Among 12 crystals of four elements, the search is for a crystal with a band gap of 4.72 eV, allowing 0.10 eV. Each candidate's band gap is computed in turn with PBE in Quantum ESPRESSO. The following table gives the formation energy for every candidate, taken from earlier calculations.

```
candidate   structure  formation energy (eV/atom)
Rb2SrPbBr6     P2_1/c                     -1.7472
HgSnTeS        P4/mmm                     -0.1046
NiHgAsBr         P3m1                     -0.1568
La2TiZnO6         R-3                     -2.9515
LiMoP2O8       P2_1/c                     -2.0781
YAlBN3           P2_1                     -1.1849
YVSe2O2         P-4m2                     -1.2870
Y3Al3In2N8         Cm                     -0.9154
AlIn2SbAs2       Imm2                     -0.2265
LuScAl2O6          R3                     -3.2260
ZnCuRh4O8       F-43m                     -0.7809
Pb8TeSeS6        R-3m                     -0.5300
```

Among crystals of four elements, previous calculations indicate that a higher formation energy usually goes with a smaller band gap. This trend informs which candidate to examine next.

1. The first candidate is YAlBN3, whose band gap comes out as 1.55 eV.
2. The result falls short of the target, and the search turns to a lower formation energy. The choice is LuScAl2O6, at -3.2260 eV/atom, which yields 4.74 eV.

That matches the target of 4.72 eV, so this crystal is the one being looked for.